Which pressure brings the volume per atom of SrTi2SnO6 (P4/mmm) to 11.848 Å³, within 0.030 Å³? PBE calculations in CP2K give the answer. Runs are possible only at 0, 2, 4 and 8 GPa.

The first run, at 0 GPa, gives 12.350 Å³. The value so far is too high. Since pressure lowers the volume per atom, the next run uses 2 GPa, which gives 12.212 Å³. From the last two runs, a straight line points to about 7.3 GPa. Running at the nearest setting, 8 GPa, gives 11.837 Å³. The result is within tolerance, which ends the search after three runs.